Among 11 films with (010) faces, a crystal with an ionisation energy of 7.21 eV, within 0.07 eV, was sought. Candidates were calculated one after another with HSE06@PBE in GPAW 26.7.0. Prior to these calculations, PBEsol had been used to relax the crystal structures. Before the search, the band gap of every candidate was available from earlier work, and these values were tabulated as follows.

```
candidate          crystal structure                     film  band gap (eV)
SiGeN2O(010)                      Cc                    8.5 Å           3.77
SiGe(010)                       Imm2          3.9 Å, H-capped           2.75
AlGa4InAs2P4(010)                 Cm                   17.8 Å           1.42
MgZn2SnO4(010)                     –  11 Å, Sn at the surface           2.95
B4PN3(010)                        Cm                    5.4 Å           3.83
Bi2O3(010)                    P2_1/c                    8.1 Å           3.47
AlInAsP(010)                      Cc                   12.2 Å           1.84
Mg2Be4P3N(010)                    Cm                    3.5 Å           3.17
ZnBe2CdTe3Se(010)                 Cm                    8.2 Å           2.94
LiHC2O2(010)                     P-1                    9.4 Å           4.47
MgZnCdO3(010)                     Cm                    8.3 Å           2.91
```

For films with (010) faces, a larger band gap had mostly coincided with a higher ionisation energy in earlier results, so candidates were selected with this in mind.

The calculation for Bi2O3(010), the first candidate, gave 5.90 eV. The result was too low. A candidate with a larger band gap was therefore chosen, LiHC2O2(010) at 4.47 eV, and it gave 7.25 eV. This crystal therefore matched the target of 7.21 eV, and the search was complete after two runs.